### AuBr (P4_2/ncm): finding the biaxial strain in the (001) plane that gives the wanted density

Here we look for a biaxial strain in the (001) plane that brings the density of AuBr (P4_2/ncm) to 8.41 g/cm³. The tolerance is 0.01 g/cm³. The runs use rev-vdW-DF2 in CP2K. Only a fixed set of settings can be run: -1.6, -0.8, 0, +0.8 and +1.6 %.

The first try is at 0 %, and it gives 8.29 g/cm³. The last value was too low. Since stretching a crystal usually lowers its density, the right move is toward -0.8 %. The result there is 8.34 g/cm³. Using a straight line through the last two runs, we expect the target near -1.92 %. The closest setting is -1.6 %, and it gives 8.40 g/cm³. This is close enough to the target of 8.41 g/cm³, and we stop after three runs.